Picking a crystal by its mean nearest-neighbour distance from crystals that contain tantalum

The task: among 14 crystals that contain tantalum, find one with a mean nearest-neighbour distance of 2.11 Å, within 0.02 Å. Each candidate takes a PBE calculation in VASP, run one after another.

The mean atomic mass of every candidate is already known:

\begin{tabular}{lr}
\hline
candidate & mean atomic mass (u) \\
\hline
TaWMoN3 (P3m1) & 84 \\
TiTa3C4 (Pm-3m) & 80 \\
Ti3Ta3Al2C4 (P-3m1) & 66 \\
TaNb2VSe8 (Cmmm) & 87 \\
ZrTa2WC4 (Cmmm) & 86 \\
TiTaN2 (P-6m2) & 64 \\
TaAgO3 (P4/mbm) & 67 \\
TaAlCoNi (P4mm) & 81 \\
TiTa2NbO8 (Imm2) & 53 \\
TaNbO5 (Pmc2\_1) & 51 \\
KScTaAlO6 (P4mm) & 39 \\
Ta3Mo2C5 (Immm) & 79 \\
TiTaV2O8 (Pm) & 38 \\
TiTaAlMo (F-43m) & 88 \\
\hline
\end{tabular}

Among crystals that contain tantalum, a higher mean atomic mass mostly goes with a larger mean nearest-neighbour distance, according to earlier results. This helps us choose.

Candidate one is TiTaAlMo, and its mean nearest-neighbour distance is 2.78 Å. This lies above the target. A crystal with a lower mean atomic mass comes next, namely TiTaV2O8 (38 u), and the result is 1.93 Å. From the last two results, a linear estimate gives a mean atomic mass of about 49 u. We take TaNbO5, the nearest remaining crystal at 51 u, and get 1.86 Å. TaNbO5 does not follow the rule of thumb, since its result is further from the target. So mean atomic mass is only a rough guide, and the search continues. Since the value is too low, the next candidate has a higher mean atomic mass: TaAgO3 with 67 u, giving 2.12 Å. After four runs, TaAgO3 reaches 2.12 Å, which meets the target of 2.11 Å.